At which pressure does ZnO (zinc blende) reach a lattice parameter a of 4.464 Å, within 0.006 Å? We answer that by running PBEsol calculations in GPAW 26.7.0. Keep in mind that the choices are 0, 5, 10 and 15 GPa. We can't do a run at any other setting.

The first run, at 0 GPa, gives 4.551 Å. So far the result is too high. The physics helps here: pressure usually shortens the lattice parameters. Following that, we pick 10 GPa, which comes out at 4.461 Å. That's within the tolerance of the target, so we can stop here.